Finding the pressure that gives Sr2HfTiO6 (P4/mmm) a chosen effective electron mass

At which pressure does the effective electron mass of Sr2HfTiO6 (P4/mmm) reach 0.599 mₑ, to within 0.005 mₑ? We answer this with PBE calculations in GPAW 26.7.0. Runs are possible only at the following settings: 0, 5, 10, 15 and 20 GPa.

At 0 GPa, the first result is 0.671 mₑ. An extreme setting was used first, and the result was too high. The remaining candidates all lie on one side of it. Next is 5 GPa, with a result of 0.643 mₑ. From the last two runs, a linear estimate places the target at about 12.9 GPa. At 15 GPa, the nearest available setting, we obtain 0.597 mₑ. This is within the tolerance, so the search ends here.